Among 14 crystals of space group P312, one with a band gap of 1.62 eV within 0.10 eV is sought. The calculations use PBEsol in VASP, one candidate at a time. Each candidate's mean nearest-neighbour distance, taken from earlier calculations, appears in the following table.

```
candidate  mean nearest-neighbour distance (Å)
ScGaCu2O4                                 1.89
CdSnPbCl6                                 2.69
TiNbAl10                                  2.79
SrMnSeO6                                  1.90
Zr4Al2CN                                  2.44
Sn3O                                      2.49
TaAl10Fe                                  2.69
Sn6CO                                     2.43
CaZrMoO6                                  1.99
CdMoSiO6                                  1.86
KMgNiIO6                                  2.04
AlGaCu2O4                                 1.88
CaLiAlF6                                  1.89
Ta6C2N                                    2.16
```

For crystals of space group P312, earlier results indicate that band gap mostly falls where mean nearest-neighbour distance is larger. The search uses this to pick candidates.

The first candidate is Ta6C2N, with a band gap of 0.00 eV. Too low. Next is ScGaCu2O4, whose mean nearest-neighbour distance of 1.89 Å is smaller, with a result of 1.61 eV. Here the result is within the tolerance around the target 1.62 eV, so this is the crystal sought.